A prescribed minimum direct gap for AlBiO3 (R3c) and the biaxial strain in the (0001) plane required to reach it

The aim is to find the biaxial strain in the (0001) plane that brings the minimum direct gap of AlBiO3 (R3c) to 2.859 eV, within 0.008 eV. This is done by a sequence of calculations with PBEsol in FLEUR MaX-R8.1. The settings open to calculation are restricted to -2, -1, 0, +1 and +2 %.

The first run, at 0 %, gives 2.904 eV.

This exceeds the target, but one run alone does not reveal how the value responds to the setting. A second run at +1 % gives 2.929 eV.

If the last two runs are joined by a straight line, the target is reached at about −1.8 %. The nearest setting that can be used is −2 %, where the value is 2.835 eV.

From a straight line through the two most recent results, the target is expected at about −1.2 %. At −1 %, the closest setting available, 2.873 eV is obtained.

The target of 2.859 eV lies between the results for the neighbouring settings −2 % and −1 %, but neither result falls within the tolerance. The closest is obtained at −1 %, with 2.873 eV. A linear interpolation between the two results reaches the target at about −1.4 %.